**Which of the films with (11-20) faces that contain nitrogen has the wanted minimum direct gap**

Using r2SCAN in the unnamed code, we calculate the minimum direct gap of 11 films with (11-20) faces that contain nitrogen one by one until a value of 1.1 eV, within 0.1 eV, is found. The following table gives the mean nearest-neighbour distance for each candidate. All values come from earlier calculations.

\begin{tabular}{lrrr}
\hline
candidate & crystal structure & film & mean nearest-neighbour distance (Å) \\
\hline
AlBN2(11-20) & P3m1 & 4.3 Å & 1.6026 \\
AlGaAsN(11-20) & P3m1 & 5.4 Å & 1.9941 \\
GaAgBrN(11-20) & R3m & 8.3 Å & 2.0916 \\
CdCN2(11-20) & R-3m & 15.9 Å & 1.4988 \\
MgZn2N2(11-20) & P-3m1 & 9.9 Å & 1.9324 \\
Al2InN3(11-20) & P3m1 & 8.1 Å & 1.8846 \\
GaInSbN(11-20) & R3m & 3.9 Å & 2.0924 \\
Al4PN3(11-20) & P3m1 & 8.2 Å & 1.9013 \\
MgSiN2(11-20) & P3m1 & 7.7 Å & 1.7625 \\
InN(11-20) & wurtzite & 9.0 Å & 2.1172 \\
Y2GaInN4(11-20) & R-3m & 8.4 Å & 2.1266 \\
\hline
\end{tabular}

For films with (11-20) faces that contain nitrogen, earlier results indicate that the minimum direct gap is mostly smaller where the mean nearest-neighbour distance is larger. The choice of candidates follows this trend.

Our first calculation is for CdCN2(11-20), and the result is 2.5 eV. Too high. Following the rule of thumb, we move to a larger mean nearest-neighbour distance and calculate AlGaAsN(11-20) (1.9941 Å), which gives 1.2 eV. The result agrees with the target within the tolerance, so the search ends with this crystal.